Here the task is to find the strain along [0001] under uniaxial stress that brings the mean nearest-neighbour distance of VMoN2 (P-3m1) to 2.1404 Å, with a tolerance of 0.0008 Å. The runs are done with SevenNet-l3i5 in SevenNet. Keep in mind that the only settings I am able to compute are 0, +1, +2 and +3 %.

At 0 % I obtain 2.1236 Å. Since the value is too low and stretching a crystal usually moves its atoms apart, I shift to +1 %. The result there is 2.1287 Å.

A straight line through the last two runs reaches the target at about +3.3 %. The nearest setting available is +3 %, which gives 2.1401 Å. This is near enough to 2.1404 Å, and the search is finished.